### Finding the strain along [010] under uniaxial stress that gives Ba2CuO3 (Immm) a chosen density

Task: find the strain along [010] under uniaxial stress that brings the density of Ba2CuO3 (Immm) to 6.35 g/cm³. The result may deviate by 0.01 g/cm³. We compute with PBEsol in SIESTA 5.4.2. We can run the calculation at -2.4, -1.2, 0, +1.2 and +2.4 %, and at no other setting.

The search begins at 0 %. This gives 6.38 g/cm³. The value so far is too high. We know that stretching a crystal usually lowers its density. The next setting is therefore +2.4 %. It gives 6.31 g/cm³. Draw a straight line through the last two points. It meets the target near +1.0 %. At +1.2 %, the closest setting, we get 6.35 g/cm³. The result is close enough to 6.35 g/cm³. No further run is needed.

The runs are summarized in the following table. They appear in the order in which they were carried out.

```
strain (%)  density (g/cm³)
0                      6.38
2.4                    6.31
1.2                    6.35
```